**Hg2SeS (P3m1): finding the biaxial strain in the (0001) plane that gives a chosen mean nearest-neighbour distance**

We seek the biaxial strain in the (0001) plane at which the mean nearest-neighbour distance of Hg2SeS (P3m1) comes to 2.5728 Å, within 0.0020 Å. Each run is a calculation with PET-MAD-S 1.6 in UPET. The settings open to calculation are -3.6, -2.4, -1.2 and 0 %.

We begin at 0 %. The result is 2.5997 Å.

At this stage the value is too high. Because stretching a crystal usually moves its atoms apart, the search moves to -2.4 %. The result is 2.5731 Å. With this result the target is met within the tolerance. In total the search took two runs.